Among 10 crystals that contain oxygen, we search for one with a density of 6.71 g/cm³, within 0.20 g/cm³. Candidates are calculated one at a time with PBE in VASP.

The candidates, with their known mean atomic mass:

\begin{tabular}{lrr}
\hline
candidate & structure & mean atomic mass (u) \\
\hline
SnO2 & Pbcn & 50 \\
LiAgO & P4/mmm & 44 \\
Si3GeO8 & P312 & 24 \\
V2MnO6 & C2/m & 28 \\
TaPb2SbO6 & Fm-3m & 81 \\
ZnSiO3 & C2/m & 28 \\
ReWO6 & Fm-3m & 58 \\
TiO2 & P6\_3/mmc & 27 \\
BaSrZrHfO6 & P4mm & 59 \\
Ce3SnO8 & P4/mmm & 56 \\
\hline
\end{tabular}

Among crystals that contain oxygen, a higher mean atomic mass has mostly gone with a higher density in earlier results. The search uses this as a guide.

The first candidate is TiO2, with a density of 1.79 g/cm³. The value is below the target. A candidate with a higher mean atomic mass, BaSrZrHfO6 at 59 u, gives 6.68 g/cm³. The result meets the target of 6.71 g/cm³ within tolerance, and the search ends with this crystal after two runs.